Calculations with PBEsol in Quantum ESPRESSO 7.5 are used to find the strain along [100] under uniaxial stress at which LiMnRhO4 (Imma) has a volume per atom of 10.05 Å³. A deviation of up to 0.01 Å³ is accepted. The available settings are -2, -1, 0, +1 and +2 %, and no others can be run.

The first run, at 0 %, gives 10.14 Å³. So far the result is too high. It is known that stretching a crystal usually gives it more volume. This points to −1 % as the next setting, which gives 10.10 Å³. A linear estimate from the last two runs points to about −2.2 %. The closest setting on offer is −2 %. It gives 10.05 Å³. This is within the tolerance, and the search ends after three runs.